Which of these 12 elemental crystals has a Drude plasma energy of 4.012 eV, give or take 0.300 eV? We work through them one by one with AM05 runs in Elk 10.4.9. Before these calculations, all structures had been relaxed with PBEsol.

Each candidate's Fermi velocity is known from previous calculations and listed below.

| candidate | structure | mean Fermi velocity (×10⁵ m/s) |
|---|---|---|
| Na | fcc | 10.57 |
| In | I4/mmm | 15.16 |
| W | bcc | 8.23 |
| Nb | bcc | 5.71 |
| Cu | fcc | 10.86 |
| Au | fcc | 13.36 |
| Na | bcc | 10.55 |
| Ta | bcc | 6.13 |
| Ba | bcc | 3.66 |
| Ca | fcc | 3.69 |
| Mo | bcc | 8.06 |
| Sr | bcc | 2.86 |

In earlier results for elemental crystals, those with a higher Fermi velocity mostly showed a higher Drude plasma energy. So we lean on the Fermi velocity when choosing.

We started with Mo. Its Drude plasma energy comes out at 8.806 eV.

Too high, so we chose Sr, with a lower Fermi velocity of 2.86 ×10⁵ m/s. It gives 2.538 eV.

A straight line through the last two results puts the target at a Fermi velocity of about 4.08 ×10⁵ m/s. Of those left, Ca (3.69 ×10⁵ m/s) is closest, and it gives 4.116 eV.

This one fits 4.012 eV within the tolerance, so the search ends here after three runs.